Among 11 tantalum-doped crystals that contain oxygen, one is sought whose change in volume per atom is 1.453 %, within 0.080 %. Each candidate is calculated in turn, using r2SCAN in the unnamed plane-wave code. For each candidate, the distance to the site's neighbours is already known from earlier calculations. The following table gives these values.

| candidate | crystal structure | defect | mean distance to neighbours (Å) |
|---|---|---|---|
| Sr3V2O8 | R-3m | Ta-doped, cell of 26 atoms | 1.8356 |
| BaNb4O6 | P4/mmm | Ta-doped, cell of 33 atoms | 2.0694 |
| SrTiO3 | cubic perovskite | Ta-doped, cell of 40 atoms | 1.9658 |
| BaZrO3 | I4/mcm | Ta-doped, cell of 40 atoms | 2.0213 |
| MoSnO4 | I4_1md | Ta-doped, cell of 24 atoms | 1.9971 |
| Hf2CO | R-3m | Ta-doped, cell of 28 atoms | 2.2918 |
| SrZrTeO6 | P312 | Ta-doped, cell of 54 atoms | 2.0044 |
| NbGaO4 | P2/c | Ta-doped, cell of 48 atoms | 1.9967 |
| ReO3 | P6_322 | Ta-doped, +1.5% biaxial strain in the (0001) plane, cell of 24 atoms | 1.9751 |
| SnO2 | Pa-3 | Ta-doped, cell of 24 atoms | 2.0178 |
| Sr2ZnMoO6 | I4/m | Ta-doped, cell of 40 atoms | 1.9767 |

Earlier results for tantalum-doped crystals that contain oxygen show that those with a larger distance to the site's neighbours mostly have a smaller change in volume per atom. This guides the choice.

The search starts with Ta-doped NbGaO4. It gives −0.034 %. The value is too low. So the search moves to a smaller distance to the site's neighbours. The next candidate is Ta-doped Sr3V2O8 (1.8356 Å), which gives 3.037 %. A linear estimate from the last two results places the target near a distance to the site's neighbours of 1.9187 Å. The closest remaining candidate is Ta-doped SrTiO3 (1.9658 Å). It gives 1.389 %. This crystal fits. Three runs were made in all.